PBE calculations in the unnamed code are used to identify, among 10 films that contain rhodium, a crystal whose net spin moment per atom equals 0.93 μB within 0.05 μB. One candidate is calculated at a time.

Values of the mean nearest-neighbour distance from earlier calculations are given below for all candidates.

```
candidate        crystal structure                     film  mean nearest-neighbour distance (Å)
Co2Pt3Rh(101)               P4/mmm                   10.6 Å                                2.577
PdPtRh(0001)                     –  14 Å, Pt at the surface                                2.737
CoRh(10-10)                   R-3m                    4.6 Å                                2.459
Al2CoRh(110)                P4/mmm                    6.2 Å                                2.488
Co2Rh3Ir(100)                    –  13 Å, Co at the surface                                2.597
CuPdRh(0001)                     –  14 Å, Cu at the surface                                2.649
NiPdRh(0001)                     –  14 Å, Ni at the surface                                2.611
Co3Ag2Rh(11-20)                  –   8 Å, Rh at the surface                                2.503
Co4NiRh2(100)                 Imm2                    5.2 Å                                2.431
Co4Ni2Rh(11-20)                R3m                    5.1 Å                                2.398
```

Among films that contain rhodium, a smaller net spin moment per atom has mostly been found together with a larger mean nearest-neighbour distance in earlier work. The selection is guided accordingly.

For NiPdRh(0001), chosen as the starting candidate, the net spin moment per atom is found to be 0.65 μB. As the result is too low, Co2Pt3Rh(101) is calculated next, its mean nearest-neighbour distance of 2.577 Å being smaller. It yields 0.92 μB. This crystal is therefore the one sought, and the search was ended after two runs.